This search looks for the biaxial strain in the (001) plane that gives MnFeNi9Pt (P4mm) a maximum atomic spin moment of 3.16 μB, allowing 0.01 μB. All runs are done in VASP with PBEsol. Runs are possible only at the following settings: -3.6, -2.4, -1.2 and 0 %.

A first calculation at −3.6 % gives 3.10 μB.

Because the starting setting lies at the edge of the range and its result is too low, the remaining settings all lie on one side. Of these, −1.2 % is run next and yields 3.16 μB.

That lies within the tolerance, so no further run is needed. Total: two runs.